This section searches 11 crystals that contain tin for one with a maximum zone-centre phonon frequency without LO shift of 215.84 cm⁻¹. A deviation of 20.00 cm⁻¹ is allowed. Each candidate is calculated separately with MACE-MPA-0 in MACE.

The next table shows one value per candidate. It is the volume per atom, taken from earlier calculations.

| candidate | structure | volume per atom (Å³) |
|---|---|---|
| SnSbO4 | I-4m2 | 14.928 |
| KCaNbSnO6 | F-43m | 13.386 |
| Si8SnC | R3m | 19.791 |
| Sn3Te2S | P-3m1 | 30.013 |
| Ga4SnO8 | C2/m | 12.030 |
| Ba2SnPbO6 | Fm-3m | 15.521 |
| SrTi2SnSe6 | P4/mmm | 24.710 |
| Ag3Au3Sn2 | P-6m2 | 19.595 |
| CaZrSnPbO6 | F-43m | 14.174 |
| NiSn2 | P-3m1 | 21.075 |
| Si2Ge3Sn | Imm2 | 23.845 |

Earlier results for crystals that contain tin show a trend. Those with a larger volume per atom mostly have a lower maximum zone-centre phonon frequency without LO shift. We use this to guide the choice. The search begins with KCaNbSnO6. Its maximum zone-centre phonon frequency without LO shift is 823.83 cm⁻¹. This result is too high. So the next candidate should have a larger volume per atom. I chose Si2Ge3Sn, with a volume per atom of 23.845 Å³. It gives 297.44 cm⁻¹. A straight line through the last two results puts the target at a volume per atom of about 25.466 Å³. Of the remaining candidates, SrTi2SnSe6 comes nearest, with 24.710 Å³. It gives 218.85 cm⁻¹. The target of 215.84 cm⁻¹ is met within the tolerance. The search over crystals took three runs.